**A chosen minimum direct gap for Sr2HfSnO6 (I4/m), reached by varying the biaxial strain in the (001) plane**

The target for Sr2HfSnO6 (I4/m) is a minimum direct gap of 4.439 eV, within 0.020 eV. The setting to find is the biaxial strain in the (001) plane, and PBE calculations in CP2K are used for it. All structures had been relaxed with PBEsol before these calculations. Keep in mind that runs are restricted to -3, -2, -1 and 0 %.

Run one is at -3 % and yields 4.709 eV. We started at the end of the range, and the result came out too high. That leaves settings on one side only. Next is -1 %, which gives 4.431 eV. That is within the tolerance, so the search stops here. An interpolation between the runs suggests that 4.439 eV is hit exactly at about -1.06 %.